**Matching a prescribed elastic constant C44 within a set of crystals with the cubic Laves structure that contain aluminium**

One at a time, 8 crystals with the cubic Laves structure that contain aluminium are calculated with PET-OMat-S in UPET 0.3.1 until one gives an elastic constant C44 of 58 GPa within 1 GPa.

From earlier calculations, the mean nearest-neighbour distance of every candidate is already known and is given in the following table.

| candidate | mean nearest-neighbour distance (Å) |
|---|---|
| LaAl2 | 3.0484 |
| BaAl2 | 3.1932 |
| LuAl2 | 2.8993 |
| SrAl2 | 3.0972 |
| CaAl2 | 2.9976 |
| HfAl2 | 2.7911 |
| ZrAl2 | 2.8133 |
| ScAl2 | 2.8371 |

Guided by earlier results for crystals with the cubic Laves structure that contain aluminium, in which a larger mean nearest-neighbour distance mostly accompanies a lower elastic constant C44, the search picks candidates accordingly. The calculation for HfAl2 comes first and returns 78 GPa. Next is CaAl2, whose mean nearest-neighbour distance of 2.9976 Å is larger. Its result is 52 GPa. A smaller mean nearest-neighbour distance is needed, and LuAl2 (2.8993 Å) is calculated next, returning 60 GPa. The search concluded without a match. Based on the results obtained and the rule guiding the selection, the desired crystal should have a mean nearest-neighbour distance between 2.8993 Å and 2.9976 Å, yet none of the remaining untried candidates falls within this range. The closest computed value, 60 GPa, was found for LuAl2.